Candidates: 10 crystals of space group P-6m2. Target Fermi velocity 4.861 ×10⁵ m/s ± 0.200 ×10⁵ m/s. One calculation per candidate, LDA, FLEUR. Geometry from a prior relaxation with PBEsol. Listed below: candidates and mean atomic mass (known beforehand).

| candidate | mean atomic mass (u) |
|---|---|
| Au2PdSn | 154.8 |
| ZrMoN2 | 53.8 |
| Co2AsP | 55.9 |
| HfTaN2 | 96.9 |
| TiNbC2 | 41.2 |
| InAu2Sn | 156.9 |
| Co2BiP | 89.5 |
| Fe2SeS | 55.7 |
| Cd2TeSe | 107.8 |
| Co2SbP | 67.7 |

Previous results for crystals of space group P-6m2: higher mean atomic mass, mostly higher Fermi velocity. Used to order the candidates.

Run 1, InAu2Sn: Fermi velocity 10.207 ×10⁵ m/s.

Above target. The next candidate, Co2AsP, has a lower mean atomic mass of 55.9 u and returns 4.863 ×10⁵ m/s.

That meets the target of 4.861 ×10⁵ m/s, so this crystal is the one looked for. Stopped after two runs.